# Search among crystals that contain cadmium for a given minimum direct gap

Which of 15 crystals that contain cadmium has a minimum direct gap of 0.872 eV, within 0.100 eV? The minimum direct gap is calculated for one candidate at a time with WC in FLEUR. All structures used here had first been relaxed with PBEsol. The known mean atomic masses of the candidates are as follows.

```
candidate,structure,mean atomic mass (u)
Zn5CdSe6,P3m1,76.09
Ba2CdWO6,Fm-3m,66.69
BeCd2Te3,P3m1,102.77
MgCdHgTe3,P3m1,120.02
MgCdHgSe3,P3m1,95.70
MgCdTe2,I-42d,97.98
Ta2Cd2O7,Fd-3m,63.52
Cd2PbTe3,P3m1,135.80
CdS,zinc blende,72.23
MgCdHgS3,P3m1,72.25
CaCd2P2,P-3m1,65.37
Zn3CdS4,Pm,54.60
MgCdSn2O6,R3,47.01
CdF2,fluorite,50.14
Mg3CdSe4,P-43m,62.65
```

For crystals that contain cadmium, earlier calculations indicate that the minimum direct gap is mostly smaller where the mean atomic mass is higher. The selection of candidates follows this trend. Starting with Zn3CdS4, one obtains 1.651 eV. With the result above the target, Zn5CdSe6 follows, having a mean atomic mass of 76.09 u, which is higher. Its result is 0.812 eV. With the target of 0.872 eV met within the tolerance, the search ends here, after two runs, with this crystal.